This section records a search among 13 crystals of space group R3m for one with an elastic constant C12 of 18 GPa, with a tolerance of 4 GPa. Candidates are calculated one after another with PBE using the unnamed plane-wave code. The table below gives the volume per atom of each candidate, taken from earlier calculations.

```
candidate  volume per atom (Å³)
LiYTe2                     37.5
InAuSb2                    33.1
YSc2GaN4                   11.8
Bi5Sb3                     35.2
Al2TeC                     19.6
In4P3N                     23.8
In2SbAs                    33.0
SnSeS                      26.3
Ge4SeS7                    20.7
Sn4Te3S5                   28.5
Ga2In3N5                   14.3
Al2CS                      15.7
Ge2SnN4                    11.4
```

Previous work on crystals of space group R3m shows that a larger volume per atom usually goes with a lower elastic constant C12. Within crystals of space group R3m, this serves as a guide when choosing which candidate to calculate.

The first calculation, for InAuSb2, yields 43 GPa. Too high, so the search moves to a larger volume per atom. LiYTe2, at 37.5 Å³, yields 17 GPa. This crystal matches the target within the tolerance and is the one sought.